Exercise: at which share of Ti replaced by Hf does the lattice parameter b of Ti3VO8 (Cm) reach 3.7806 Å, within 0.0090 Å? We answer this with calculations using SevenNet-0 in SevenNet 0.13.0. The allowed settings are 0, 33.3, 66.7 and 100 %. We cannot run a calculation at any other setting.

Start with 33.3 %. The calculation returns 3.8574 Å. We are too high, but one run cannot show the way. The next run is at 0 %. It gives 3.7785 Å. That is within the tolerance, and no further run is needed. The exact target of 3.7806 Å would lie at about 0.9 %, by interpolation between the runs.